## Formation energy among crystals of space group R-3m that contain niobium

Which of 15 crystals of space group R-3m that contain niobium has a formation energy of 0.5076 eV/atom, within a tolerance of 0.0600 eV/atom? To answer this, the formation energy is computed for each candidate in turn with PBE in CP2K. For each candidate the volume per atom is known from prior calculations, as set out below.

<table>
<tr><th>candidate</th><th>volume per atom (Å³)</th></tr>
<tr><td>HfNb4C2N3</td><td>11.29</td></tr>
<tr><td>ScNbC2</td><td>11.74</td></tr>
<tr><td>Ti3Nb2N5</td><td>10.07</td></tr>
<tr><td>TiNb4C2N3</td><td>10.87</td></tr>
<tr><td>Nb5Al2C3</td><td>14.11</td></tr>
<tr><td>Ta2Nb2WGe5</td><td>18.03</td></tr>
<tr><td>NbW3</td><td>16.94</td></tr>
<tr><td>ZrNb4C2N3</td><td>11.42</td></tr>
<tr><td>NbVC2</td><td>10.13</td></tr>
<tr><td>Ta2Nb2WB5</td><td>11.95</td></tr>
<tr><td>LuNbC2</td><td>12.55</td></tr>
<tr><td>NbAgN2</td><td>12.85</td></tr>
<tr><td>TaNb4N5</td><td>10.77</td></tr>
<tr><td>YNb</td><td>23.56</td></tr>
<tr><td>HfNbSi2</td><td>18.03</td></tr>
</table>

For crystals of space group R-3m that contain niobium, the volume per atom and the formation energy have been found to rise together in most cases, which informs the selection of the next candidate.

The initial candidate, TaNb4N5, gives a value of -1.0344 eV/atom.

Since the value falls short of the target, the search turns to a crystal with a larger volume per atom, namely YNb (23.56 Å³). The result is 0.4778 eV/atom.

This crystal thus satisfies the condition of the search, which ends here.